Among 16 crystals that contain aluminium, one is sought whose Debye temperature equals 503 K, to within 20 K. Candidates are calculated one after another with r2SCAN, using the unnamed code. The following table lists the candidates together with their mean atomic mass, which is already known.

```
candidate	structure	mean atomic mass (u)
AlCuRu2	Pmm2	73
AlRu2Mo	Heusler	81
AlIn2Sb3	C222_1	104
Al3PN2	P3m1	23
ScAlO3	R3c	24
Ba2AlRuO6	Fm-3m	50
AlGa3Bi3As	Pmm2	117
AlNiCu	P3m1	50
AlGaRu2	Heusler	75
YAl2N3	P-3m1	31
AlGaAu2O4	R-3m	69
Al2InCuO4	P-6m2	37
AlGa3Co4	Im-3m	59
Al5Co4Pt	P4/mmm	57
Al3GaIn2Sb6	P3m1	93
Ti2AlB	P6_3/mmc	33
```

Prior results for crystals that contain aluminium suggest that the Debye temperature is mostly lower where the mean atomic mass is higher, and the search makes use of this relation.

The search begins with Al3GaIn2Sb6, for which the calculation gives 252 K. The value lies below the target. The next candidate is therefore Ba2AlRuO6, with a lower mean atomic mass of 50 u, and its calculation yields 560 K. Since the value exceeds the target, the search turns to a crystal with a higher mean atomic mass, namely Al5Co4Pt (57 u). The result is 568 K. For Al5Co4Pt, the result moved away from the target in spite of the rule of thumb. Evidently the mean atomic mass is not all that matters, and further candidates are considered. As the result is too high, AlGaAu2O4 is chosen next, its mean atomic mass of 69 u being higher. It produces 386 K. According to a straight line through the two most recent results, the target corresponds to a mean atomic mass of about 61 u. The candidate closest to this value is AlGa3Co4, with 59 u, and it produces 498 K. The target is reached with AlGa3Co4, at 498 K, after five runs in total.